At which share of Tc replaced by Ni does the density of Tc (fcc) come to 11.233 g/cm³, within 0.100 g/cm³? PBEsol calculations in VASP 6.6.1 were used to find out. No runs could be made outside the settings 0, 25, 50, 75 and 100 %.

The starting point was 75 %. The result was 10.066 g/cm³. Too low. A further run at 50 % was made to establish the direction and returned 10.721 g/cm³. A straight line through the last two runs reached the target at about 30 %. The nearest available setting was 25 %, which gave 11.226 g/cm³. The result met the target of 11.233 g/cm³ within the tolerance, so no further runs were made.